We calculate the maximum zone-centre phonon frequency without LO shift of TaB2 (P6/mmm) with PET-MAD-S 1.6 in UPET at several values of the biaxial strain in the (11-20) plane until it equals 847.8 cm⁻¹ within 5.0 cm⁻¹. Runs are possible only at -3, -2, -1 and 0 %.

At 0 %: 831.3 cm⁻¹.

Since the first run, at an end setting, already gave a value that is too low, only one side is left. Next: -1 %, giving 858.5 cm⁻¹. Between neighbouring settings -1 % and 0 % the result passes 847.8 cm⁻¹ without coming within the tolerance. Best: -1 %, 858.5 cm⁻¹. Interpolated estimate: about -0.6 %.